Using PBE in VASP 6.6.1, I looked for the biaxial strain in the (100) plane at which the in-plane stress of CrWSi2Ge2 (Amm2) equals 3.6 GPa to within 0.9 GPa. Only the following settings could be computed: -2, -1, +1 and +2 %.

I began with -1 %, which gives -4.7 GPa. So far the value was too low. It is well established that more stretching needs more tensile stress, so the next setting to try was +2 %, and it gave 7.7 GPa. By a straight line through the last two points, the target should lie around +1.0 %. At +1 %, the nearest setting, the result is 4.1 GPa. That is close enough to the target of 3.6 GPa, so the search ends after three runs.